# Finding the shear strain between [010] and [001] at which YNi (Pnma) reaches a given mean nearest-neighbour distance

I looked for the shear strain between [010] and [001] at which the mean nearest-neighbour distance of YNi (Pnma) comes to 2.697 Å, within 0.001 Å, using PBE in VASP. The available settings for runs are 0, +1.12, +2.25 and +3.38 %, and no others.

At 0 %, the first run gives 2.702 Å. With the first run at the limit of the range giving a value that was too high, every remaining setting lies on one side of it. Next in line was +2.25 %, which gave 2.690 Å. A straight line through the last two runs reaches the target at about +0.9 %. The nearest available setting is +1.12 %, which gives 2.698 Å. This lies within the tolerance of the target, which ends the search.